The question is at which biaxial strain in its plane the ionisation energy of GeSe (single layer) reaches 4.611 eV, within 0.030 eV. I answer it with PBEsol calculations in GPAW 26.7.0. My calculations are restricted to the settings -2, -1, 0, +1 and +2 %, so I cannot evaluate any value in between.

Run 1 is at 0 %. It gives 4.274 eV.
The result falls short of the target. To see which way to move, I make a second run at +2 %, which gives 4.597 eV.
This is close enough to 4.611 eV, so no further run is needed.